The minimum direct gap of Sb2Se3 (Pnma) depends on the biaxial strain in the (010) plane. We look for the biaxial strain in the (010) plane at which it equals 0.847 eV, within 0.004 eV. All runs use PBEsol+D3(BJ) in SIESTA 5.4.2. Before these calculations, all structures had been relaxed with HSE06+D3. The allowed settings are -3, -2, -1 and 0 %, and no others.

The first run is at 0 %. It gives 0.893 eV.

The first setting lies at the end of the range. Its value is too high. So the search continues on the one side that is left, with -2 %. This gives 0.836 eV.

The target lies between the results at -2 % and 0 %. So we try -1 %, which lies between them. It gives 0.857 eV.

Look at the neighbouring settings -2 % and -1 %. Their results bracket 0.847 eV. Both miss the tolerance. The best available choice is -1 %, at 0.857 eV. Interpolating linearly gives an estimate of about -1.5 %.

The next table summarizes the runs described so far. They are listed in the order in which they were carried out.

```
strain (%)	minimum direct gap (eV)
0	0.893
-2	0.836
-1	0.857
```